The question here is at which pressure the lattice parameter a of TaS2 (R-3m) reaches 3.279 Å, within 0.003 Å. Calculations with rev-vdW-DF2 in VASP 6.6.1 are used to answer it. Calculations are available only at the following settings: 0, 2, 4 and 6 GPa.

We begin at 0 GPa and obtain 3.349 Å. The value so far is too high. Since pressure usually shortens the lattice parameters, the next setting to try is 4 GPa, which gives 3.302 Å. Drawing a straight line through the two most recent results, the target lies at roughly 6.0 GPa. At the nearest setting, 6 GPa, the result is 3.281 Å. Since this agrees with 3.279 Å within the tolerance, the search is complete after three runs.